### Finding a crystal with a target Young's modulus among crystals that contain nitrogen

Out of 11 crystals that contain nitrogen, which has a Young's modulus of 65.9 GPa, within 10.0 GPa? I computed candidates one after another with PET-MAD-S 1.6 in UPET.

The formation energy of every candidate is already known from previous calculations:

| candidate | structure | formation energy (eV/atom) |
|---|---|---|
| Al2InB3N6 | P31m | -0.7205 |
| Ti6CN5 | P-3m1 | -1.8510 |
| TaNb3N4 | P-6m2 | -1.3213 |
| YScIn2N4 | Pmmm | -0.9971 |
| SrHgN | P4_2/mmc | -0.1865 |
| SrInN | P4_2/mmc | -0.3085 |
| Ti2NbMoN4 | Cmmm | -1.3288 |
| In4Sb2PN | R3m | 0.0117 |
| Al2GaAsN2 | I-4m2 | -0.6835 |
| GaN | wurtzite | -0.6765 |
| Zr3Hf3CN5 | P2/m | -1.8463 |

Among crystals that contain nitrogen, those with a higher formation energy have mostly had a lower Young's modulus in earlier results. That guides which candidate to try.

1. Ti6CN5 goes first and gives a Young's modulus of 396.1 GPa.
2. Too high. A higher formation energy should help, so SrInN (-0.3085 eV/atom) comes next and yields 88.6 GPa.
3. Linear estimate: the target sits at a formation energy near -0.1946 eV/atom. Of the remaining candidates, SrHgN (-0.1865 eV/atom) is closest, giving 69.7 GPa.

This crystal fits, so the search stops.